We want the biaxial strain in the (0001) plane at which LiYPCl (R3m) has a density of 3.161 g/cm³. A deviation of up to 0.006 g/cm³ is acceptable. The calculations use PBE+D3(BJ) in GPAW. The calculations are limited to the settings 0, +0.75, +1.5 and +2.25 %.

We begin at 0 %. The result is 3.174 g/cm³. We have a value that is too high. It is known that stretching a crystal usually lowers its density. That points the search toward +1.5 %. With +1.5 % we obtain 3.112 g/cm³. The results at 0 % and +1.5 % bracket the target. The next run is at +0.75 %, between the two. This gives 3.143 g/cm³. The results for 0 % and +0.75 % lie on either side of 3.161 g/cm³. These two settings are neighbours. Neither is within the tolerance. We therefore keep 0 %, whose result is 3.174 g/cm³. The target would be reached at about +0.31 % on a straight line between them.